This section determines which share of Ga replaced by Sc brings the volume per atom of GaAlN2 (R3m) to 11.367 Å³ within 0.070 Å³, using PET-MAD-S 1.6 in UPET 0.3.1. Calculations are available only at 0, 33.3, 66.7 and 100 %.

The first run, at 66.7 %, gives 11.900 Å³. A value above the target after one run leaves the direction open, so the next run is placed at 33.3 %. The result is 11.386 Å³. With this result inside the tolerance, the search is complete.